The runs below search for the strain along [100] under uniaxial stress that gives Mg3ZnO4 (Imm2) a minimum optical phonon frequency of 159.5 cm⁻¹, allowing 0.7 cm⁻¹ either way. They were done with PBE in VASP. Calculations exist at -2, -1, 0, +1 and +2 %. Settings in between were not run.

Starting at 0 %, the calculation gives 164.6 cm⁻¹.

This is too high. With one run it is not yet clear which way to go, so a second run is made at +1 %. It gives 168.7 cm⁻¹.

A straight line through the last two runs reaches the target at about −1.2 %. The nearest available setting is −1 %, which gives 161.0 cm⁻¹.

Moving further in the same direction, the run at −2 % gives 157.7 cm⁻¹.

No available setting gives a result close enough to 159.5 cm⁻¹. The target lies between the results of two neighbouring settings, −2 % and −1 %, and neither is within the tolerance. −1 % comes closest, with 161.0 cm⁻¹. On a straight line between the two results, the target falls at about −1.5 %.